At which thickness of a hydrogen-capped film with (11-20) faces does the ionisation energy of Si (P6_3/mmc) reach 6.5 eV, within 0.1 eV? We answer this with PBE0@PBE calculations in GPAW. Structures were relaxed beforehand with PBEsol. The accessible settings are restricted to 3.8, 7.7, 11.5 and 15.3 Å.

Starting at 7.7 Å gives 5.6 eV. This is too low, and one run does not show the direction, so a second run follows at 3.8 Å. It gives 6.4 eV. This is within tolerance, and the search ends.